At which biaxial strain in the (0001) plane does the in-plane stress of AlB2PN2 (P3m1) come to −3.800 GPa, to within 0.600 GPa? Calculations with PBEsol in VASP are used to find out. Settings other than -1.5, -0.75, +0.75 and +1.5 % cannot be run.

The first run, at +1.5 %, gives 6.241 GPa. Given that the present value is too high and that more stretching needs more tensile stress, the appropriate next setting is −0.75 %. It gives −3.670 GPa. The deviation from the target is within the tolerance, which ends the search.